Objective: find the share of Sc replaced by Al at which the band gap of Sc5InN6 (C2/m) reaches 1.15 eV within 0.10 eV. Each run is a PBEsol calculation in VASP 6.6.1. Runs are available only at the following settings: 0, 40, 60, 80 and 100 %.

First run: setting 80 %, result 2.40 eV. The value is too high, and the direction of change is not yet known. A second run at 40 % gives 1.13 eV. This meets the target within the tolerance, which concludes the search.